# Finding the shear strain ε_xy that gave CsPbCl3 (cubic perovskite) a set band gap

Aim of this series: the shear strain ε_xy giving CsPbCl3 (cubic perovskite) a band gap of 1.75 eV within 0.01 eV, found from runs with PBEsol in the unnamed code. The runs were limited to 0, +0.33, +0.67, +1, +1.33, +1.67 and +2 %. No other settings were possible.

The series began at 0 %, with a result of 1.83 eV. The first run had used a setting at one end of the range, and its result was too high. Only settings on one side were left, so +0.33 % came next. It gave 1.82 eV. The last step went the right way but not far enough, so the next run was at +0.67 %, further on. It gave 1.81 eV. Since the last step had not gone far enough, the next run went further, to +1 %, and gave 1.79 eV. A straight line through the last two runs reached the target at about +1.66 %. The nearest available setting was +1.67 %, which gave 1.77 eV. Fitting a straight line to the last two runs gave about +2.34 %. The closest setting on hand, +2 %, was run next and gave 1.75 eV. The search ended here, since the result was inside the tolerance. Total: six runs.

The full list of runs, in order of execution, is given below.

```
strain (%)  band gap (eV)
0                    1.83
0.33                 1.82
0.67                 1.81
1                    1.79
1.67                 1.77
2                    1.75
```